We want to find, among 15 crystals of space group P4/mmm, one with an effective electron mass of 0.184 mₑ give or take 0.020 mₑ. Each candidate is calculated in turn using CP2K with PBE.

For reference, the candidates and their minimum direct gaps from earlier calculations are:

\begin{tabular}{lr}
\hline
candidate & minimum direct gap (eV) \\
\hline
LiZr2SbO6 & 1.997 \\
SrSn2PbO6 & 1.311 \\
CsYTi2O6 & 1.700 \\
BaSrF4 & 6.588 \\
LaYSc2O6 & 2.518 \\
LiZr2AsO6 & 1.051 \\
ScNbPb2O6 & 1.300 \\
BaCdF4 & 3.859 \\
LiZr2BiO6 & 2.399 \\
BaPbO2 & 0.669 \\
LiGaO2 & 0.677 \\
Sr3Zr2SnO9 & 2.789 \\
Ca2TiGeO6 & 2.409 \\
Sr2TaAlO6 & 1.753 \\
CsScHf2O6 & 2.083 \\
\hline
\end{tabular}

For crystals of space group P4/mmm, earlier calculations suggest that minimum direct gap and effective electron mass tend to rise together. The choice of the next candidate follows this trend.

The first candidate is LiZr2SbO6, and its effective electron mass comes out at 0.451 mₑ.

We need to come down, so we try BaPbO2, whose minimum direct gap of 0.669 eV is smaller. The calculation gives 0.176 mₑ.

This crystal meets the target within the tolerance. The search took two runs in total.